**ZrTi7N8 (C2/m): the biaxial strain in the (001) plane required for a given mean nearest-neighbour distance**

What biaxial strain in the (001) plane brings the mean nearest-neighbour distance of ZrTi7N8 (C2/m) to 2.109 Å, within 0.001 Å? This was settled by calculations with PET-OMat-S, using UPET 0.3.1. The answer has to be looked for among -1, -0.5, 0, +0.5 and +1 %, since runs are possible at these settings only.

At 0 %, the first run gave 2.111 Å. The run so far gave a value that is too high, and stretching a crystal usually moves its atoms apart. This points towards −1 %, which was run next and gave 2.106 Å. From a straight line through the last two runs, the target is expected at about −0.40 %. The closest available setting is −0.5 %, and it gave 2.108 Å. This lies within the tolerance, and the search was stopped after three runs.